Adjusting the pressure to obtain the required lattice parameter b in SiC (Pnnm)

The question addressed here is which pressure gives SiC (Pnnm) a lattice parameter b of 5.520 Å, to within 0.007 Å. Runs are carried out with PET-OMAD-S in UPET. Only the settings 0, 4, 8, 12 and 16 GPa are available for these runs.

The first run, at 16 GPa, gives 5.425 Å.

The value so far is too low. Since pressure usually shortens the lattice parameters, the next setting lies on the side this indicates, and 8 GPa gives 5.477 Å.

Fitting a straight line to the last two results puts the target at roughly 1.4 GPa. The closest setting that can be used is 0 GPa, and it gives 5.539 Å.

A straight line through the last two runs reaches the target at about 2.5 GPa. The nearest available setting is 4 GPa, which gives 5.506 Å.

The search ends without a match. Settings 0 GPa and 4 GPa are neighbours, and their results bracket the target of 5.520 Å, yet both fall outside the tolerance. Of the two, 4 GPa comes closest, with 5.506 Å, and linear interpolation puts the target at roughly 2.3 GPa.